One candidate at a time, PBEsol calculations in VASP give the transverse speed of sound of 10 crystals of space group Cm, until one reaches 2.128 km/s within 0.040 km/s. From earlier calculations, the candidates have the following mean nearest-neighbour distances.

| candidate | mean nearest-neighbour distance (Å) |
|---|---|
| ZnCd3Te2SeS | 2.523 |
| In2CdSnAs3P | 2.575 |
| Cd3HgTe2SeS | 2.632 |
| Ga3InSbAs3 | 2.498 |
| CaMg2CdS4 | 2.483 |
| CaMg2CdTe4 | 2.821 |
| Y2SiGeO7 | 1.783 |
| Al2Se2S | 2.332 |
| ZnIn2Se3S | 2.436 |
| CaMg2CdSe4 | 2.607 |

For crystals of space group Cm, earlier results show that a larger mean nearest-neighbour distance mostly goes with a lower transverse speed of sound, and the choice of candidates follows this. The first candidate is Cd3HgTe2SeS, with a transverse speed of sound of 1.516 km/s. The result is too low. Next is ZnIn2Se3S, whose mean nearest-neighbour distance is smaller (2.436 Å), giving 2.000 km/s. The last two results, joined by a straight line, point to a mean nearest-neighbour distance of about 2.384 Å. The nearest candidate left is Al2Se2S (2.332 Å), which gives 2.412 km/s. Of the values computed in three runs, the one for ZnIn2Se3S (2.000 km/s) came closest. By those results and the search rule, the wanted crystal should have a mean nearest-neighbour distance between 2.332 Å and 2.436 Å. No untried candidate falls there, so the search ends without a result.